For Ag6AuPd (P4/mmm) I wanted the biaxial strain in the (001) plane at which the volume per atom reaches 16.600 Å³, within 0.010 Å³. I searched for it with vdW-DF-cx calculations in SIESTA. The available settings are -2.4, -1.6, -0.8 and 0 %. No runs are possible between or beyond these values.

I started at 0 %, which gave 16.745 Å³.

The current value is too high. Stretching a crystal usually gives it more volume, so I chose −1.6 % as the next setting. It gave 16.600 Å³. Since this lies within the tolerance, no further runs were needed. The search took two runs in total.